## Finding the biaxial strain in the (001) plane that gives ZnCd2Te2S (Imm2) a chosen mean nearest-neighbour distance

Let's find the biaxial strain in the (001) plane at which the mean nearest-neighbour distance of ZnCd2Te2S (Imm2) hits 2.546 Å, within 0.001 Å. We use GPAW 26.7.0 with LDA for each run. Keep in mind that runs are possible only at -2, -1, 0, +1 and +2 %, and at no other setting.

A first run at -1 % gives 2.553 Å.
The value so far is too high. We know that stretching a crystal usually moves its atoms apart, so the next setting should be on the side this points to. That is -2 %, and it gives 2.546 Å.
Close enough, so no further runs are needed.